The question is at which share of Ni replaced by Pd the lattice parameter c of Cs2Ni3Se4 (Fmmm) reaches 15.0638 Å. A tolerance of 0.0300 Å is allowed. Calculations with PBE in CP2K answer it. The search is limited to the settings 0, 33.3, 66.7 and 100 %.

First run: at 100 %, the value is 14.9080 Å.

An extreme setting was tried first. The value there is too low. Only one direction is left open. Setting 66.7 % is run next. It yields 15.0503 Å.

The result is close enough to 15.0638 Å. No further run is needed.